**Screening films that contain molybdenum for a target work function**

We are looking for a crystal with a work function of 3.98 eV, give or take 0.03 eV, among 12 films that contain molybdenum. Each candidate is calculated in turn with PBEsol, using the unnamed code.

Earlier calculations give the following values of mean nearest-neighbour distance for the candidates.

\begin{tabular}{lrrr}
\hline
candidate & crystal structure & film & mean nearest-neighbour distance (Å) \\
\hline
Ti3MoSi2C6(100) & C2 & 9.7 Å & 1.896 \\
CoRu3Mo3(11-20) & R3m & 6.7 Å & 2.513 \\
W2MoSi6(100) & C2/m & 11.7 Å & 2.548 \\
VWMo3C5(010) & – & 14 Å, V at the surface & 2.117 \\
NbW5Mo3(100) & – & 10 Å, Mo at the surface & 2.638 \\
Ta3WMo2(010) & Amm2 & 9.6 Å & 2.609 \\
Ta10CoNiMo8(110) & – & 9 Å, Ni at the surface & 2.653 \\
TiNi4Mo(110) & C2/m & 5.0 Å & 2.402 \\
TaWMo3(010) & Cm & 8.9 Å & 2.655 \\
Nb4WMo5(110) & P4/mmm & 6.8 Å & 2.700 \\
Ag2Mo3(100) & C2/m & 6.8 Å & 2.549 \\
Ta2WMoN4(010) & Cm & 7.6 Å & 1.988 \\
\hline
\end{tabular}

For films that contain molybdenum, earlier data show a larger work function mostly accompanying a larger mean nearest-neighbour distance. That trend informs which candidate comes next.

1. The first candidate is Ag2Mo3(100), and its work function comes out as 4.43 eV.
2. That is too high, so a crystal with a smaller mean nearest-neighbour distance is next: Ta2WMoN4(010), whose mean nearest-neighbour distance is 1.988 Å. It gives 3.96 eV.

This crystal is the one sought, and the search ends.